The question is which of 11 crystals of space group P6_3mc has an effective electron mass of 0.165 mₑ, within 0.010 mₑ. The effective electron mass is calculated one candidate at a time with GLLB-SC in GPAW. Structural relaxation was done separately, using PBE.

For each candidate, the band gap is already available from earlier calculations. These values are collected in the following table.

| candidate | band gap (eV) |
|---|---|
| MgZnSe2 | 2.8 |
| ZnTe | 1.8 |
| Mg3Te2Se | 3.9 |
| Si2GeC3 | 3.2 |
| Al2GaN3 | 4.8 |
| CdS | 2.3 |
| SiSnC2 | 2.1 |
| K6ZnTe4 | 3.8 |
| ZnS | 3.5 |
| GeSiC2 | 3.0 |
| Zn3Te2Se | 1.1 |

Earlier results indicate a rule for crystals of space group P6_3mc. Those with a larger band gap mostly show a larger effective electron mass. The search relies on this rule.

1. We start with Si2GeC3. The calculation gives 0.468 mₑ.
2. Too high, so we move to a smaller band gap. The candidate is Zn3Te2Se, at 1.1 eV. The calculation yields 0.108 mₑ.
3. The target is estimated at a band gap of about 1.4 eV by a straight line through the last two points, and ZnTe, with 1.8 eV, is the closest remaining choice. It gives 0.093 mₑ.
4. Contrary to expectation, ZnTe moved the result away from the target. The band gap is only a rough guide. As the value falls short of the target, the next candidate should have a larger band gap. This is CdS, at 2.3 eV, which gives 0.168 mₑ.

This is the crystal that was looked for. No further candidates need to be checked.